# Matching a target substitution energy within a set of germanium-doped crystals

Using PBE in VASP 6.6.1, we work through 14 germanium-doped crystals, one at a time, in search of a substitution energy of 0.8 eV within 0.1 eV.

Previous calculations already determine the change in volume per atom for every candidate, which the table summarises.

| candidate | crystal structure | defect | change in volume (%) |
|---|---|---|---|
| Cu2ZnSnSe4 | I-42m | Ge-doped, cell of 32 atoms | -1.45 |
| NbAl10W | P312 | Ge-doped, cell of 36 atoms | 0.13 |
| AlGa2As2N | Imm2 | Ge-doped, cell of 30 atoms | 0.21 |
| TaAs | I4_1md | Ge-doped, cell of 36 atoms | -0.02 |
| Si5SnC6 | P31m | Ge-doped, cell of 36 atoms | 0.81 |
| Al2GaP3 | Cm | Ge-doped, cell of 24 atoms | 0.59 |
| Li4Ga2PdPt | R3m | Ge-doped, cell of 32 atoms | -0.17 |
| LaCu2Si2 | I4/mmm | Ge-doped, cell of 25 atoms | 0.67 |
| Ta3Al5 | P4/mmm | Ge-doped, cell of 32 atoms | -0.01 |
| LaRuSi | P4/nmm | Ge-doped, cell of 24 atoms | 0.45 |
| Al3GaSb2As2 | Fmm2 | Ge-doped, cell of 32 atoms | 0.69 |
| Al2SbAs | P3m1 | Ge-doped, cell of 36 atoms | -1.46 |
| ScGaInN3 | P3m1 | Ge-doped, cell of 24 atoms | 0.90 |
| Co4NiSi10 | R-3m | Ge-doped, cell of 45 atoms | 0.54 |

Earlier results for germanium-doped crystals show that those with a larger change in volume per atom mostly have a higher substitution energy. This guides the choice of candidates.

We calculate Ge-doped AlGa2As2N first and obtain 1.0 eV. The value exceeds the target, so we move to Ge-doped TaAs, whose change in volume per atom of -0.02 % is smaller. It gives 0.8 eV. The result matches the target within the tolerance, which identifies this crystal as the one sought.